Problem: find the pressure at which the density of Na4IrRuO6 (C2) reaches 6.29 g/cm³ within 0.02 g/cm³. The density is calculated with PBEsol in VASP 6.6.1. Calculations are available only at the following settings: 0, 2, 4 and 6 GPa.

Starting at 2 GPa, the result is 6.07 g/cm³.

Present result: too low. Relevant relation: pressure raises the density. Next setting: 4 GPa. Result at 4 GPa: 6.18 g/cm³.

Assuming a straight line through the last two results, the target lies near 6.0 GPa. The run is made at the closest available setting, 6 GPa, and gives 6.28 g/cm³.

The result lies within the tolerance, so the search ends here.